The question is which of these 12 crystals that contain silicon has a minimum direct gap of 0.682 eV, within 0.100 eV. The minimum direct gap is calculated with PBEsol in CP2K 2026.2, one candidate at a time. Before these calculations, the structures had been relaxed with r2SCAN.

The following list gives the mean atomic mass of each candidate, known in advance.

| candidate | mean atomic mass (u) |
|---|---|
| Al2SiO5 (P-1) | 20 |
| ZnSiO3 (R-3) | 28 |
| CdCu2SiSeS3 (Cm) | 55 |
| SnSiO4 (P321) | 35 |
| HfSiGe2O8 (Cmmm) | 40 |
| Si3Sn3N8 (P-6) | 39 |
| HfSiC2 (R3m) | 58 |
| Ca2SiO4 (Pnma) | 25 |
| HfSi3O8 (P3m1) | 33 |
| SiC (R3m) | 20 |
| HfSiO4 (R-3m) | 45 |
| MnSiO3 (R-3) | 26 |

For crystals that contain silicon, earlier results link a higher mean atomic mass to a smaller minimum direct gap in most cases. This is used to pick the next candidate.

For SiC, the first candidate, the result is 3.146 eV. Too high. The next candidate is HfSiGe2O8, whose mean atomic mass is higher at 40 u, and it gives 2.187 eV. That is too high, so the next pick has a higher mean atomic mass: CdCu2SiSeS3, with 55 u. It gives 0.737 eV. This is close enough to 0.682 eV, and the search ends here after three runs.